### Screening crystals of space group P4/mmm that contain silver for a specified degree of spin polarisation near the Fermi level

The question in this section is which of 10 crystals of space group P4/mmm that contain silver has a degree of spin polarisation near the Fermi level of 71 %, to within 2 %. The degree of spin polarisation near the Fermi level was calculated one candidate at a time with PBE in GPAW.

The mean atomic mass was already available for all the candidates and is listed below.

\begin{tabular}{lr}
\hline
candidate & mean atomic mass (u) \\
\hline
K2FeAgH6 & 24.8 \\
CoCu2Ag & 73.5 \\
Mn2NiAg & 69.1 \\
CoAgO2 & 49.7 \\
TiTaAg2 & 111.1 \\
FeAgPd6 & 100.3 \\
Mn2ZnAg & 70.8 \\
TiAgPt2 & 136.5 \\
AgPtRu4 & 117.9 \\
MnAl2Ag & 54.2 \\
\hline
\end{tabular}

Previous results indicate that, for crystals of space group P4/mmm that contain silver, those with a higher mean atomic mass tend to have a lower degree of spin polarisation near the Fermi level. I used this to select the candidates.

For the first candidate, TiTaAg2, the degree of spin polarisation near the Fermi level is 5 %.

As this is too low, a crystal with a lower mean atomic mass was needed, and K2FeAgH6, at 24.8 u, gives 80 %.

As this is too high, a crystal with a higher mean atomic mass was needed, and CoAgO2, at 49.7 u, gives 61 %.

The closest result obtained was 80 %, for K2FeAgH6. According to the trend in the results and the guiding rule, a mean atomic mass between 24.8 u and 49.7 u would be needed, but no candidate left to try had a value in that range, and so the search was brought to an end at this point.